To find which of 10 crystals of space group P6/mmm reaches a volume per atom of 11.708 Å³ within 0.700 Å³, the volume per atom is calculated for one candidate after another with MACE-MPA-0 in MACE 0.3.16. For all candidates, the mean atomic mass is known beforehand:

```
candidate,mean atomic mass (u)
HfCo6Si6,53.9
HfC2,67.5
LaYRu6B4,73.1
TlAs2,118.1
TiFe6Ge6,63.0
HfBe2,65.5
TiCo6Ge6,64.4
TlBi2,207.4
TlSb2,149.3
LuCo4B,70.3
```

Trend from earlier results, limited to crystals of space group P6/mmm: higher mean atomic mass, mostly larger volume per atom. Candidates are picked accordingly.

Starting with LaYRu6B4 gives a volume per atom of 13.679 Å³.

This is too high, so the next candidate has a lower mean atomic mass: TiCo6Ge6, with 64.4 u. It gives 13.144 Å³.

Too high. The next choice is HfCo6Si6, whose mean atomic mass is lower at 53.9 u. It yields 12.001 Å³.

It matches the target of 11.708 Å³. Search complete after three runs.